For Bi2TeSe2 (R-3m), runs with r2SCAN+D3(BJ) in the unnamed code were used to locate the share of Se replaced by S that gives a band gap of 1.22 eV ± 0.02 eV. The search is restricted to the computed settings, namely 0, 25, 50, 75 and 100 %.

The run at 75 %, the first of the series, gives 1.29 eV.

The value is too high, and a single point does not indicate the direction of change. A second run at 50 % gives 1.23 eV. As the result falls within the tolerance, the search is complete.